The question is at which biaxial strain in its plane the mean nearest-neighbour distance of TaSnS4 (single layer) comes to 2.4788 Å, within 0.0006 Å. The runs use PBEsol in GPAW. The available settings are 0, +1, +2 and +3 %. No other setting can be run.

Start at +1 %. The run gives 2.4829 Å. Result so far: too high. From physics, stretching a crystal usually moves its atoms apart. The search therefore continues with 0 %, which gives 2.4784 Å. This lies within the tolerance. The search is complete after two runs.